### A search of crystals of space group P4/nmm for a specified maximum zone-centre phonon frequency without LO shift

Using r2SCAN in VASP, the maximum zone-centre phonon frequency without LO shift is calculated for one candidate after another, in order to find which of 12 crystals of space group P4/nmm reaches 453.4 cm⁻¹ within 10.0 cm⁻¹.

For each candidate, the volume per atom has already been calculated. The values are as follows.

| candidate | volume per atom (Å³) |
|---|---|
| LaSCl | 27.524 |
| WS3 | 30.154 |
| WO3 | 14.012 |
| SrClF | 19.823 |
| ThIr2Si2 | 17.365 |
| RbCdP | 27.703 |
| ThBi2 | 32.239 |
| SnClF | 19.657 |
| CsCdP | 30.076 |
| TaMoN | 12.390 |
| NbSiP | 15.158 |
| BaCdSbF | 26.065 |

Among crystals of space group P4/nmm, the maximum zone-centre phonon frequency without LO shift has in earlier results mostly fallen as the volume per atom rises, and the search is guided accordingly. The first crystal calculated is BaCdSbF, with a result of 229.8 cm⁻¹. The value is too low. Taking SrClF next, whose volume per atom is 19.823 Å³ and thus smaller, gives 315.3 cm⁻¹. The result lies below the target. The next choice is therefore ThIr2Si2, whose volume per atom of 17.365 Å³ is smaller. Its result is 438.0 cm⁻¹. The last two results, joined by a straight line, point to a volume per atom of about 17.056 Å³. The nearest candidate left is NbSiP (15.158 Å³), which gives 457.4 cm⁻¹. This crystal is therefore the one sought, and the search ends.